**Locating the biaxial strain in the (0001) plane that yields a desired in-plane stress for ZnSiN2 (R-3m)**

We determine the biaxial strain in the (0001) plane at which ZnSiN2 (R-3m) attains an in-plane stress of 9.42 GPa to within 1.00 GPa, using PBE in VASP 6.6.1. The accessible settings are restricted to -1.6, -0.8, +0.8 and +1.6 %.

Starting from -0.8 %, the calculation gives -4.97 GPa. +0.8 % is chosen next because the value is too low and more stretching needs more tensile stress. This run gives 4.61 GPa. From a straight line through the last two runs, the target lies near +1.60 %. Running at the nearest setting, +1.6 %, yields 8.91 GPa. This value falls inside the tolerance, which concludes the search.